# Which of the crystals that contain indium has the wanted band gap?

This search looks among 16 crystals that contain indium for a band gap of 1.982 eV within 0.100 eV. Candidates are taken one by one, and each is calculated with HSE06 in VASP 6.6.1. Before these calculations, all structures were relaxed with a different method, PBEsol. The mean atomic mass of each candidate is already known and is listed below.

| candidate | structure | mean atomic mass (u) |
|---|---|---|
| InAuSb2 | P3m1 | 138.8 |
| GaIn3N4 | P-43m | 58.8 |
| InMo3Se3 | P6_3/m | 91.4 |
| Sc2GaInS6 | Cm | 46.7 |
| Al5InN6 | P3m1 | 27.8 |
| NaInO2 | R-3m | 42.5 |
| ScAl2InO6 | Cm | 31.0 |
| In2SbN | P-4m2 | 91.4 |
| Al3InSb4 | P-43m | 85.4 |
| In4SbAs3 | I-42m | 100.7 |
| InTe | I4/mcm | 121.2 |
| Al2GaInN4 | P3m1 | 36.8 |
| YInN2 | R-3m | 57.9 |
| ScIn3Cu4O8 | P2/m | 48.2 |
| Al5InAs6 | P3m1 | 58.3 |
| In2Au2Te3S | C2 | 129.8 |

We can use a trend from earlier results for crystals that contain indium: those with a higher mean atomic mass mostly show a smaller band gap.

The search begins with InAuSb2, for which the band gap is 0.000 eV. Because the last result is too low, the next choice is InMo3Se3, a crystal with a lower mean atomic mass (91.4 u). It gives 0.000 eV. The result is too low. Going to a lower mean atomic mass leads us to NaInO2 (mean atomic mass 42.5 u), with a result of 3.552 eV. From a straight line through the two most recent results, the target corresponds to a mean atomic mass of about 64.1 u. The closest remaining crystal is GaIn3N4 (58.8 u), with a result of 1.001 eV. A linear estimate from the last two results places the target near a mean atomic mass of 52.5 u. The nearest remaining candidate is ScIn3Cu4O8 (48.2 u), which yields 1.998 eV. The result is within the tolerance, so this is the crystal we were looking for.